# Screening crystals that contain barium for a target formation energy

Which of 12 crystals that contain barium has a formation energy of -1.634 eV/atom within 0.100 eV/atom is determined by PBE calculations in CP2K 2026.2, one candidate at a time. The candidates, with their known mean atomic mass:

```
candidate             mean atomic mass (u)
BaCaHfSnO6 (I-4)                        57
BaHfMoO6 (F-43m)                        56
BaTi2PbO6 (I4mm)                        54
Ba2NbCoO6 (P4/mmm)                      52
BaCaTi2O6 (Pmm2)                        37
Ba2SnPbO6 (Fm-3m)                       70
BaSrPt2Sb6 (Amm2)                      135
Ba2Ti3PbO9 (P4/mmm)                     51
BaNi2As2 (I4/mmm)                       81
BaSn2PbO6 (P4_2/mcm)                    68
BaSrZrHfO6 (I-4)                        59
BaCaTi2O6 (P4mm)                        37
```

In crystals that contain barium, earlier results link a higher mean atomic mass mostly to a higher formation energy. This trend guides which candidate comes next.

First, Ba2Ti3PbO9 is calculated: -2.822 eV/atom. The result is too low. Next is BaNi2As2, whose mean atomic mass is higher (81 u), giving -0.626 eV/atom. Linear estimation from the last two results suggests a mean atomic mass near 67 u. Among the remaining crystals, BaSn2PbO6 with 68 u is closest and gives -1.668 eV/atom. This crystal satisfies the target within tolerance and is the one sought.